# Solution: choosing the biaxial strain in the (001) plane that gives B2PN (P-4m2) its wanted Young's modulus

Question: which biaxial strain in the (001) plane gives B2PN (P-4m2) a Young's modulus of 490.16 GPa, within 1.00 GPa? It is answered by runs with PBEsol in Quantum ESPRESSO 7.5. Runs can be done only at -1.5, -1, -0.5 and 0 %.

The first run, at -1.5 %, gives 515.69 GPa.

Result of the first run: too high, at an extreme setting. That leaves the settings on one side only. Next: -0.5 %, which gives 498.95 GPa.

Drawing a straight line through the last two results puts the target at about +0.03 %, so 0 % is run next and gives 490.19 GPa.

Since this lies within the tolerance of the target value, no further runs are needed.

Listed below, in order of execution, are the runs described so far.

```
strain (%)  Young's modulus (GPa)
-1.5                       515.69
-0.5                       498.95
0                          490.19
```